Matching a target formation energy within crystals that contain tantalum

Problem: from 14 crystals that contain tantalum, find a crystal with a formation energy of -0.31 eV/atom (tolerance 0.06 eV/atom). The formation energy is computed with PBEsol in VASP 6.6.1 for one candidate at a time.

Earlier calculations have already determined the volume per atom of each candidate. These values are listed here.

| candidate | structure | volume per atom (Å³) |
|---|---|---|
| ZrTiTa2N4 | Pmm2 | 10.524 |
| ZrTa2PbSe8 | Cm | 27.986 |
| TaAs | rock salt | 17.688 |
| TaZn3 | Cu3Au type | 14.493 |
| TaRu6W | P4/mmm | 14.128 |
| Ta2As3 | Pnma | 17.558 |
| HfTa2CN2 | P-3m1 | 10.940 |
| HfTaN | Pm | 13.901 |
| TiTaGe | I4/mmm | 16.692 |
| Ta2NiO6 | Cmmm | 11.206 |
| TaNb4N5 | Cm | 10.646 |
| ZrTi2TaSi4 | Pmm2 | 15.333 |
| TaMnC | I-4m2 | 11.919 |
| Ta2Ru3MoSi3 | Amm2 | 14.223 |

The choice is guided by a trend seen in earlier results for crystals that contain tantalum: where the volume per atom is larger, the formation energy is mostly higher. The search begins with TaNb4N5, and the result is -1.38 eV/atom. Since the value falls short of the target, we turn to a crystal with a larger volume per atom, Ta2As3 (17.558 Å³). Its result is -0.33 eV/atom. Since this value is within the tolerance of the target, the crystal is the one sought, found after two runs.